### ReMoS4 (single layer): the share of S replaced by Se required for a given lattice parameter a

For ReMoS4 (single layer), the share of S replaced by Se was sought at which the lattice parameter a equals 3.2132 Å, within 0.0060 Å. The answer was obtained from PBE calculations in CP2K 2026.2. The answer has to be looked for among 0, 12.5, 50, 75 and 100 %, since runs are possible at these settings only.

First, a run at 75 % was made, giving 3.2257 Å.

Too high a value was obtained, and one run does not show which way to go. A second run at 100 % gave 3.2564 Å.

The direction was wrong, so the search turned to the other side, to 12.5 %, which gave 3.1781 Å.

A straight line through the last two runs reaches the target at about 52 %. The nearest available setting, 50 %, was run next and gave 3.1964 Å.

The search ended without a suitable setting. The results for 50 % and 75 %, which are neighbours among the available settings, enclose the target of 3.2132 Å, yet both lie outside the tolerance. 75 % comes closest, at 3.2257 Å, and linear interpolation between the two gives about 64 % for the target.

For reference, the runs are collected in the table below, in order of execution.

```
share replaced (%)   a (Å)
75                  3.2257
100                 3.2564
12.5                3.1781
50                  3.1964
```